**Mean nearest-neighbour distance of FeCo (CsCl type) as a function of pressure**

This search varies the pressure for FeCo (CsCl type). The target is a mean nearest-neighbour distance of 2.418 Å, give or take 0.002 Å. The calculations use PBEsol in GPAW 26.7.0. We can run at 0, 5, 10 and 15 GPa. No other settings are possible.

The search begins with a run at 0 GPa, which gives 2.434 Å.

So far the result is too high. Since pressure usually brings the atoms closer together, the next run uses 5 GPa. The result is 2.417 Å.

This falls within the tolerance of the target value, 2.418 Å. The search ends after two runs.

By interpolation, the value would be exactly 2.418 Å at about 4.71 GPa.